We look for the biaxial strain in the (001) plane at which Mg2C3 (Pnnm) has a volume per atom of 12.689 Å³. A deviation of up to 0.030 Å³ is accepted. Each run is an HSE06 calculation with VASP. Runs are only possible at -2, -1, 0, +1 and +2 %.

The search begins at 0 %, with a result of 12.515 Å³. The last result is too low. The relevant physics is that stretching a crystal usually gives it more volume. +1 % lies on the side this suggests. Its result is 12.669 Å³. The result falls within the tolerance. The search is done, with two runs in total.